This section searches 11 crystals of space group P-3m1 that contain gallium for a Debye temperature of 255.4 K ± 20.0 K. Calculations use PET-MAD-S 1.6 in UPET 0.3.1, one candidate at a time. The table lists the volume per atom of every candidate, taken from earlier calculations.

| candidate | volume per atom (Å³) |
|---|---|
| AlGaRh2 | 13.3 |
| Al2GaInSe6 | 24.4 |
| GaAg9Sn2 | 18.4 |
| Ga2InN3 | 10.4 |
| Lu2ScGa9 | 17.6 |
| SrAl2GaSi | 23.3 |
| Ga2Ag9Sn | 17.7 |
| Cs2LiGaH6 | 16.3 |
| YGa2N3 | 11.0 |
| SrAl2Ga2 | 24.0 |
| AlGa2N3 | 9.0 |

Earlier results for crystals of space group P-3m1 that contain gallium show that those with a larger volume per atom mostly have a lower Debye temperature. This guides the choice of candidates.

For Ga2InN3, the first candidate, the calculation gives 587.2 K. This is too high, so a crystal with a larger volume per atom is next: Ga2Ag9Sn, with 17.7 Å³. It gives 171.6 K. Fitting a straight line to the last two points gives a volume per atom of about 16.2 Å³. Cs2LiGaH6, at 16.3 Å³, is the nearest match left. It yields 237.3 K. The crystal sought has been found, after three runs.